Search log for GaP (wurtzite): which biaxial strain in the (11-20) plane gives a minimum direct gap of 1.295 eV, with a tolerance of 0.020 eV? Each point is a PBEsol calculation in VASP 6.6.1. Available settings for the runs: 0, +1.5, +3 and +4.5 %, and no others.

Run 1, at +1.5 %, comes out at 1.257 eV. This falls short of the target, but a single result does not fix the direction, so the second calculation is placed at +3 %. It comes out at 1.170 eV. Next comes 0 %, on the other side, because the previous step led away from the target. It yields 1.298 eV. This meets the tolerance. Search finished. Exactly 1.295 eV would correspond to about +0.11 %, interpolated between runs.